## The lattice parameter a of SiGeO4 (P-3m1) as a function of pressure

For SiGeO4 (P-3m1) I wanted the pressure at which the lattice parameter a reaches 5.36 Å, within 0.01 Å. I searched for it with PBE calculations in CP2K. The settings are limited to 0, 2, 4 and 6 GPa, so any run has to use one of them.

At 0 GPa, the first run gave 5.45 Å. The value so far is too high. Since pressure usually shortens the lattice parameters, I moved to 2 GPa, which gave 5.42 Å. A straight line through the last two runs reaches the target at about 6.0 GPa. The nearest setting available is 6 GPa, and it gave 5.36 Å. Since this lies within the tolerance, no further runs were needed. The search took three runs in total.